For NbC (rock salt), the pressure is varied until the shear modulus comes within 1 GPa of 218 GPa. All runs use PBEsol in Quantum ESPRESSO. Only 0, 2.5, 5 and 7.5 GPa can be used as settings.

The first run, at 0 GPa, gives 214 GPa. The search began at the end of the range. That first value was too low. So the remaining settings all lie on one side. Next comes 5 GPa, which gives 222 GPa.

The last two points, joined by a straight line, meet the target at about 2.5 GPa. The closest setting on offer is 2.5 GPa. There the value is 218 GPa. This is within the tolerance of the target. The search ends.